The aim is to find, among 10 crystals that contain boron, one with an effective hole mass of 0.34 mₑ, give or take 0.05 mₑ. Candidates are calculated one by one with PBE in SIESTA. For the record, PBEsol was used to relax the crystal structures before these values were calculated.

Here is the minimum direct gap for each candidate, taken from earlier calculations.

```
candidate         minimum direct gap (eV)
Sc2GaBN4 (Pm)                        1.85
LaAl2BO6 (R32)                       3.07
Al4GaBN6 (P3m1)                      3.68
YSc3B4O12 (R32)                      4.78
HfCdB2O6 (R-3)                       4.62
ScAl4BN6 (P3m1)                      2.44
YAl4BN6 (P3m1)                       2.11
Al5B2P7 (Imm2)                       0.89
GaB2PN2 (I-4m2)                      0.96
AlGa2BN4 (P-42m)                     3.02
```

Earlier results for crystals that contain boron show that those with a larger minimum direct gap mostly have a larger effective hole mass, which helps guide the choice.

We start with Al4GaBN6. Its effective hole mass comes out at 0.82 mₑ. That is too high, so a crystal with a smaller minimum direct gap is next: ScAl4BN6, whose minimum direct gap is 2.44 eV. It gives 1.11 mₑ. Here the rule of thumb fails: ScAl4BN6 lands further from the target. Minimum direct gap is clearly only part of the picture. The search continues. As the result is too high, a candidate with a smaller minimum direct gap is taken next. For Al5B2P7 (0.89 eV), the calculation gives 0.34 mₑ. This crystal meets the target, so the search is done.